The search concerned Mg4CdO5 (Immm): at which pressure would its lattice parameter b be 4.3008 Å, within 0.0030 Å? It was carried out with SevenNet-l3i5+D3(BJ) in SevenNet 0.13.0. Only the settings 0, 2, 4 and 8 GPa were open to calculation.

A first run was made at 0 GPa. It gave 4.3696 Å.
So far the result had been too high. It is known that pressure usually shortens the lattice parameters. The search therefore moved to 4 GPa, and this gave 4.3339 Å.
By a linear estimate through the last two points, the target lay at about 7.7 GPa. At 8 GPa, the nearest setting that could be used, the result was 4.3014 Å.
This lay within the tolerance of the target, and the search ended there after three runs.